The strain normal to the plane of Li2ZrF6 (P-31m) should come to 0.411 %, within 0.070 %. The question is which biaxial strain in the (0001) plane achieves this. Runs with PBEsol in Quantum ESPRESSO are used to find out. Only -1, -0.5, +0.5 and +1 % can be used. Other settings are not available for runs.

At +0.5 %, the first calculation gives -0.368 %.

The value so far is too low. It is known that a crystal that is stretched in a plane usually gets thinner across it. The next setting is therefore -0.5 %. It gives 0.375 %. The target is met. The search ends here, after two runs.